**On the pressure needed for a given volume per atom in Ag (fcc)**

Calculations with rSCAN in GPAW are used to find at which pressure the volume per atom of Ag (fcc) comes to 16.425 Å³, within 0.060 Å³. Runs could be performed at 0, 3, 6 and 9 GPa and at no other settings.

A first calculation at 0 GPa gives 17.264 Å³.

Here the value was too high, and pressure lowers the volume per atom. The next setting chosen on that basis was 6 GPa, giving 16.432 Å³.

The result falls within the tolerance, which concluded the search.